### A search among crystals that contain selenium for a chosen density

To find a crystal among 14 crystals that contain selenium with a density of 8.0 g/cm³, within 0.1 g/cm³, the candidates were calculated one by one with LDA, using SIESTA. For all candidates, the mean atomic mass had already been established. It is listed below.

| candidate | mean atomic mass (u) |
|---|---|
| Cd5SeS4 (I-4m2) | 77 |
| W4SeS7 (Pm) | 87 |
| Ge4TeSeS2 (C2/m) | 70 |
| Ge8Se5S3 (P2/m) | 67 |
| W3MoSeS7 (P3m1) | 79 |
| TiSnSe4 (Imma) | 80 |
| Mg3Se2S (Cmc2_1) | 44 |
| VSn2Te3SeS2 (P3m1) | 90 |
| Cd4TeSe2S (Cm) | 96 |
| Hg4TeSe2S (P3m1) | 140 |
| Pb4Te3Se (C2/m) | 161 |
| ReMoSe2S2 (P3m1) | 84 |
| As3Se2S (P-3m1) | 69 |
| VMoTe2Se2 (P-6m2) | 93 |

For crystals that contain selenium, a higher mean atomic mass had mostly coincided with a higher density in earlier results, so candidates were selected with this in mind. First, Cd4TeSe2S was calculated, with a result of 5.7 g/cm³. The result was too low. A candidate with a higher mean atomic mass was therefore chosen, Hg4TeSe2S at 140 u, and it gave 8.1 g/cm³. This crystal therefore matched the target of 8.0 g/cm³, and the search was complete after two runs.